## Finding the biaxial strain in the (001) plane at which Ge7SnSe6S2 (Pm) reaches a target minimum direct gap

The aim is the biaxial strain in the (001) plane at which Ge7SnSe6S2 (Pm) has a minimum direct gap of 0.724 eV, to within 0.010 eV. Calculations use PBEsol in GPAW 26.7.0. Geometries come from a prior relaxation with rev-vdW-DF2. Runs are restricted to -1.6, -0.8, 0 and +0.8 %, and the search is confined to these settings.

Starting at 0 %, the result is 0.803 eV. Since the result is too high and a single run says nothing about direction, −1.6 % is tried next. The result is 0.602 eV. The last two runs, joined by a straight line, point to about −0.63 %. At −0.8 %, the nearest available setting, the result is 0.721 eV. That result is within the tolerance, and the search stops after three runs.

The following table gathers these runs in the order in which they were made.

| strain (%) | minimum direct gap (eV) |
|---|---|
| 0 | 0.803 |
| −1.6 | 0.602 |
| −0.8 | 0.721 |